At which biaxial strain in the (001) plane does the volume per atom of ZrO2 (P4_2/mnm) reach 12.538 Å³, within 0.030 Å³? Calculations with PBEsol in Quantum ESPRESSO 7.5 are used to find it. Only the settings -2.25, -1.5, -0.75 and 0 % are available for runs.

The search begins at 0 %, which gives 12.715 Å³. Value too high. The correction follows from the fact that stretching a crystal usually gives it more volume, so −1.5 % is run next and gives 12.463 Å³. From the last two runs, a linear estimate gives roughly −1.05 %. The closest setting that can be used is −0.75 %. It yields 12.588 Å³. Result: no setting within tolerance. Best available is −0.75 % at 12.588 Å³. The target of 12.538 Å³ falls between −1.5 % and −0.75 %, and a linear fit between them gives about −1.05 %.

All runs described above are listed below in the order in which they were made.

| strain (%) | volume per atom (Å³) |
|---|---|
| 0 | 12.715 |
| −1.5 | 12.463 |
| −0.75 | 12.588 |